## A screen of crystals of space group Cmcm that contain selenium by minimum direct gap

Which of 8 crystals of space group Cmcm that contain selenium reaches a minimum direct gap of 0.575 eV, to within 0.100 eV? Candidates are calculated in turn with r2SCAN in the unnamed plane-wave code. The table below lists the volume per atom of every candidate, taken from earlier calculations.

```
candidate  volume per atom (Å³)
CaSeO4                   13.935
BiPSe4                   31.151
VBiSe4                   31.312
MgSeO4                   12.086
BaSe3                    34.306
CdSeO4                   14.322
YBiSeO2                  17.991
BiSbSe4                  34.983
```

The choice is guided by earlier results for crystals of space group Cmcm that contain selenium: in these, a larger volume per atom mostly comes with a smaller minimum direct gap.

The search opens with CaSeO4, at 5.063 eV. The next candidate, BiSbSe4, has a larger volume per atom of 34.983 Å³, chosen because the last result was too high. Its result is 0.523 eV. With this result the crystal sought is found, and no further candidates are examined.